The electron affinity of sheets that contain sulfur: looking for a target value

Out of 12 sheets that contain sulfur, I looked for one with an electron affinity of 4.306 eV, within 0.070 eV. Each candidate was calculated in turn using r2SCAN+rVV10 in VASP.

For each of the candidates, the band gap is known from previous calculations. These values are given below.

| candidate | form | band gap (eV) |
|---|---|---|
| Al2SeS | single layer | 2.328 |
| GeS | single layer | 1.958 |
| Hf2TiS6 | single layer | 1.048 |
| CrCoS2Br2 | 2 layers | 0.521 |
| Pt2SnS6 | single layer | 2.249 |
| Ge2Sb2S5 | turned 180°, S over a deeper S | 0.637 |
| HfTiSe2S2 | 2 layers | 0.363 |
| Bi2Sb2Te4SeS | single layer | 0.930 |
| Mo2SeS3 | 2 layers | 1.367 |
| PdS2 | single layer | 1.420 |
| CrPS4 | 2 layers | 1.339 |
| ZrSnS4 | single layer | 0.644 |

In earlier results for sheets that contain sulfur, the band gap and the electron affinity mostly move in opposite directions, with a larger band gap going with a smaller electron affinity, and this guided the choice.

The first candidate is HfTiSe2S2, and its electron affinity comes out as 5.534 eV. The value is above the target, so the next candidate has a larger band gap. This is CrPS4 (1.339 eV), which gives 4.762 eV. Based on a straight line through the last two results, the band gap needed is about 1.915 eV. The closest remaining candidate is GeS (1.958 eV), giving 3.357 eV. The last two results give a linear estimate of about 1.540 eV for the band gap. Among those left, PdS2 comes nearest at 1.420 eV, and its result is 4.310 eV. As this falls within the tolerance, this crystal is the one sought, and no further crystals were examined.